### Which of the crystals of space group I-4m2 has the density we want

The task is to find, among 10 crystals of space group I-4m2, one with a density of 5.65 g/cm³, give or take 0.10 g/cm³. Candidates are calculated one by one with PBE in GPAW.

Each candidate comes with a known mean atomic mass, listed here:

```
candidate   mean atomic mass (u)
TiSi                       37.98
ScGeSbS4                   52.51
Cd2HgTe3                  134.70
ScGeSbSe4                  79.32
Cd2PbSe3                  111.49
SnBi2Te2S2                122.28
PbBi2Te4                  162.22
PbBi2Te2S2                134.93
ScGeSbTe4                 107.11
Cs2RbGa9                   81.57
```

Among crystals of space group I-4m2, a higher mean atomic mass has usually gone hand in hand with a higher density. That pattern steers the search.

1. Beginning with Cd2HgTe3, we obtain a density of 6.19 g/cm³.
2. Too high, so we turn to a lower mean atomic mass, choosing SnBi2Te2S2 (122.28 u), which gives 6.68 g/cm³.
3. Here the rule of thumb fails: the value for SnBi2Te2S2 moves away from the target, so the mean atomic mass cannot be all that matters. The search carries on. To bring the value down, the next choice has a lower mean atomic mass: Cs2RbGa9, at 81.57 u, giving 5.01 g/cm³.
4. From the last two results, the linear estimate is a mean atomic mass of about 97.17 u. ScGeSbTe4 comes nearest among those not yet tried, with 107.11 u, and gives 5.74 g/cm³.

With that result, the search has found its crystal, after four runs.